**Tuning the density of Sr3Hf2O7 (I4/mmm) by pressure**

The task is to find the pressure at which the density of Sr3Hf2O7 (I4/mmm) reaches 7.063 g/cm³, within 0.010 g/cm³. This is determined by calculations with r2SCAN in VASP 6.6.1. Calculations are available only at the following settings: 0, 1.5, 3, 4.5 and 6 GPa.

The first run, at 0 GPa, gives 6.933 g/cm³. The current result is too low. Since pressure raises the density, the next run uses 3 GPa, on the side this indicates. It gives 7.069 g/cm³. This meets the target of 7.063 g/cm³ within the tolerance, and the search stops here.